The question considered is which biaxial strain in the (0001) plane brings the density of Mo4Te3Se4S (P3m1) to 7.027 g/cm³, with a tolerance of 0.020 g/cm³. It is answered by PBE+D3(BJ) calculations in the unnamed code. Results exist for the settings 0, +1, +2 and +3 % only. Intermediate settings were not computed.

Starting at 0 %, the value obtained is 7.355 g/cm³. As stretching a crystal usually lowers its density, and the value obtained so far was too high, the search continued with +2 %. The result was 7.132 g/cm³.

A linear estimate from the last two results places the target near +2.9 %. The closest setting, +3 %, gives 7.021 g/cm³. The result is close enough to 7.027 g/cm³, so no further runs are needed. The search took three runs.

The following table gives all runs described above, in the order in which they were made.

| strain (%) | density (g/cm³) |
|---|---|
| 0 | 7.355 |
| 2 | 7.132 |
| 3 | 7.021 |